The target here is a change in volume per atom of -12.8 % for BeAl (WC type), accepted within 0.4 %. Runs at different values of the pressure are calculated with rev-vdW-DF2 in VASP 6.6.1 until one meets it. Runs are available only at the following settings: 4, 8, 12 and 16 GPa.

The starting point is 8 GPa, and the result there is -7.3 %. The value is too high. Since one run alone does not tell which direction lowers it, a second run follows at 12 GPa, giving -10.2 %. A linear estimate from the last two results places the target near 15.6 GPa. The next run is therefore at 16 GPa, the closest setting available, and it gives -12.7 %. That is close enough to the target of -12.8 %, and the search stops after three runs.